## Finding the biaxial strain in the (001) plane that sets the mean nearest-neighbour distance of SnPbTeS (Pmm2)

The target is a mean nearest-neighbour distance of 2.893 Å for SnPbTeS (Pmm2), within 0.002 Å. The setting to vary is the biaxial strain in the (001) plane. Each run uses LDA in VASP 6.6.1. The available settings are -1, -0.5, 0, +0.5 and +1 %, and no others.

The calculation at 0 % comes first. It gives 2.886 Å. The result is too low. Recall that stretching a crystal usually moves its atoms apart. We therefore try +1 % and get 2.900 Å. A linear estimate from the last two runs gives about +0.50 %. The closest setting we can use is +0.5 %. The result is 2.894 Å. The result is close enough to 2.893 Å. The search ends after three runs.